Problem: find the pressure for which the volume per atom of CoSe (NiAs type) is 14.332 Å³, within 0.040 Å³. Method: calculations with PET-OMat-S, carried out in UPET 0.3.1. Only the settings 0, 1.5, 3 and 6 GPa are available for the runs, so the answer has to be one of these.

We start at 0 GPa. The result is 14.746 Å³. The value so far is too high. Since pressure lowers the volume per atom, the next setting to try is 1.5 GPa, which gives 14.535 Å³. The linear estimate from the last two runs is about 2.9 GPa. The closest setting we can use is 3 GPa, and there the result is 14.339 Å³. That result is close enough to 14.332 Å³, and the search stops after three runs.